Using r2SCAN in VASP 6.6.1, we search for the pressure at which the volume per atom of CsCl (rock salt) equals 35.765 Å³, give or take 0.400 Å³. Calculations are available only at 0, 2, 4 and 6 GPa, so the answer has to be one of these settings.

We begin at 6 GPa and obtain 34.160 Å³. Because pressure lowers the volume per atom and the current value is too low, the search moves to 2 GPa. The result there is 38.654 Å³.

Drawing a straight line through the last two results, we expect the target near 4.6 GPa. We therefore run at 4 GPa, the closest available setting, and obtain 36.039 Å³. We have thus reached 35.765 Å³ within the tolerance, and the search finishes here.